### Choosing the biaxial strain in the (001) plane at which K2NaGaAs2 (Ibam) attains a required mean nearest-neighbour distance

At which biaxial strain in the (001) plane does the mean nearest-neighbour distance of K2NaGaAs2 (Ibam) reach 2.8432 Å, to within 0.0010 Å? Calculations with PBEsol in SIESTA 5.4.2 are used to find out. Only the settings -3, -2, -1 and 0 % are available for calculation.

At 0 %, the starting point, the result is 2.8669 Å. As things stand the result is too high. We know that stretching a crystal usually moves its atoms apart, and this points towards -1 %. That setting gives 2.8601 Å. From the last two runs, a linear estimate places the target near -3.5 %. The run at -3 %, the nearest available, yields 2.8436 Å. The value lies inside the tolerance, so the search finishes with three runs.